### Adjusting pressure in TaNbO5 (Immm) until the lattice parameter a matches the target

Question for this entry: at which pressure does the lattice parameter a of TaNbO5 (Immm) come to 3.8509 Å (within 0.0010 Å)? I answer it with PBE runs in the unnamed code. For this, I am restricted to runs at 0, 1.5, 3 and 4.5 GPa.

Starting at 0 GPa, I get 3.8608 Å.

The current value is too high, and pressure usually shortens the lattice parameters. That points me to 3 GPa, which came out at 3.8415 Å.

The last two runs, joined by a straight line, point to about 1.5 GPa. The closest I can take is 1.5 GPa, which gives 3.8509 Å.

This is within tolerance, so the search ends after three runs.